We determine at what pressure the lattice parameter c of H2C3S2 (P2_1/c) comes to 18.237 Å within a tolerance of 0.050 Å. The calculations are carried out with PET-MAD-S 1.6+D3(BJ) in UPET 0.3.1. Within the present set of calculations, the setting can take only the values 0, 1.5, 3, 4.5 and 6 GPa, and values in between are not accessible.

Starting at 6 GPa, we obtain 17.328 Å. As the current result is too low and pressure usually shortens the lattice parameters, the search continues on the side this indicates, with 3 GPa. That run gives 17.639 Å. The last step went in the right direction but not far enough, so we continue further to 1.5 GPa, which gives 17.854 Å. From a straight line through the last two points, the target should lie at about −1.2 GPa. The closest setting that can be used is 0 GPa, which yields 18.235 Å. This lies within the tolerance around the target of 18.237 Å, so the search ends here after four runs.